For GeO2 (rutile), the question is which pressure gives a lattice parameter a of 4.414 Å, with a tolerance of 0.006 Å. The runs use rigid-ion Morse in LAMMPS 22 Jul 2025. Calculations are available only at 0, 5, 10 and 15 GPa.

A first run at 0 GPa yields 4.426 Å. The value found up to this point is too high. Pressure usually shortens the lattice parameters, so the search moves to 10 GPa, where the result is 4.372 Å.

The results at 0 GPa and 10 GPa bracket the target. The next setting, 5 GPa, lies between them and gives 4.398 Å. Neither 0 GPa nor 5 GPa gives a result within the tolerance, even though they are neighbours and the target of 4.414 Å lies between their results. The closer one is 0 GPa, at 4.426 Å. A straight-line estimate puts the target at about 2.1 GPa.